For HfN (NiAs type), the strain along [0001] under uniaxial stress giving a volume per atom of 11.83 Å³ within 0.02 Å³ is searched for, using PBE as implemented in CP2K 2026.2. The settings considered here are restricted to 0, +1.2, +2.4 and +3.6 %.

At 0 %, a value of 11.62 Å³ is obtained. It is known that stretching a crystal usually gives it more volume. With the current value too low, the calculation was therefore repeated at +1.2 %, which yielded 11.71 Å³. A straight line through the last two runs reaches the target at about +2.8 %. The nearest available setting, +2.4 %, gives 11.80 Å³. The previous step fell short in the right direction. The next run is therefore made at +3.6 %, giving 11.89 Å³. The target of 11.83 Å³ lies between the results for the neighbouring settings +2.4 % and +3.6 %, but neither result falls within the tolerance. The closest is +2.4 %, with 11.80 Å³. Linear interpolation between the two results places the target at about +2.8 %.